## Finding the biaxial strain in the (001) plane that gives GaAlN2 (P-4m2) the wanted band gap

We searched for the biaxial strain in the (001) plane that brings the band gap of GaAlN2 (P-4m2) to 4.19 eV within 0.01 eV, calculating each setting with HSE06@PBE in GPAW. The crystal structures had been relaxed beforehand with PBEsol. Calculations are available only at -1, -0.5, 0, +0.5 and +1 %, so the answer is limited to these settings.

The search began at +0.5 %, where the value is 4.14 eV.

As the result is too low and the direction is not yet known, a second run at -0.5 % followed, giving 4.19 eV. The target, 4.19 eV, is thus reached within the tolerance after two runs, and the search ends.